# Which of the crystals that contain scandium has the wanted bulk modulus

The task is to find, among 15 crystals that contain scandium, a crystal with a bulk modulus of 124.0 GPa. The tolerance is 5.0 GPa. The calculations use MACE-MPA-0 in MACE, one candidate at a time. The volume per atom of every candidate is known from earlier calculations. It is shown below.

```
candidate       structure  volume per atom (Å³)
Ba2Sc4ZrHfO12          Pm                 13.07
ScAlGa6In4N12          Cm                 13.18
Y2Sc2O             P4/mmm                 21.89
ScGa3          Cu3Au type                 17.56
LuSc2AlO6           P-6m2                 12.16
ScBSb2                 Cm                 21.79
Sc5HfFeSb2           Amm2                 21.70
YScIn2N4             C2/m                 13.09
Y3ScGaInN6             Cm                 13.14
ScTaB4               Pmmm                  9.54
LuScSiGeO7             P1                 12.74
ScNbO4               P2_1                 11.33
Sc3InN              Pm-3m                 17.93
ScNbO4               C2/c                 11.46
Sc4Sb2O            I4/mmm                 20.02
```

Earlier results for crystals that contain scandium show a pattern. Those with a larger volume per atom mostly have a lower bulk modulus. This guides our choice among them.

The first crystal tried is ScGa3. The result is 84.3 GPa. The value lies below the target. So the next candidate should have a smaller volume per atom. We take ScAlGa6In4N12, whose volume per atom is 13.18 Å³. The result is 126.6 GPa. This value is close enough to 124.0 GPa. The search is complete after two runs.